Out of 12 crystals of space group P-6m2 that contain carbon, which one comes to a density of 4.6 g/cm³, within 0.3 g/cm³? We check the candidates one after another with PBE in GPAW.

To guide the search, the mean atomic mass of each candidate is listed below:

\begin{tabular}{lr}
\hline
candidate & mean atomic mass (u) \\
\hline
AlMoC2 & 36.7 \\
Hf6AlSiC4 & 97.8 \\
TiNbAlC & 44.9 \\
Zr4ZnGeC2 & 65.9 \\
VIn2CS & 64.9 \\
Zr4HgGeC2 & 82.8 \\
Ti6AlSiC4 & 32.5 \\
MgGa2C2 & 37.6 \\
RuBC & 41.3 \\
Zr4CdGeC2 & 71.7 \\
OsBC & 71.0 \\
TiNbCN & 41.7 \\
\hline
\end{tabular}

Earlier results for crystals of space group P-6m2 that contain carbon offer a useful guide: those with a higher mean atomic mass mostly have a higher density as well.

The first candidate is Zr4ZnGeC2, with a density of 6.5 g/cm³. That is too high, so the next pick has a lower mean atomic mass: TiNbAlC, at 44.9 u. It gives 5.2 g/cm³. Drawing a straight line through the last two points suggests a mean atomic mass of roughly 35.2 u. The nearest remaining candidate is AlMoC2 (36.7 u), which gives 5.3 g/cm³. AlMoC2 breaks the rule of thumb. Its result lies further from the target, which shows that the mean atomic mass alone does not decide the outcome. To bring the result down, I went to Ti6AlSiC4, which has a lower mean atomic mass (32.5 u). Its result was 4.3 g/cm³. So this is the crystal we set out to find, and it took four runs to get there.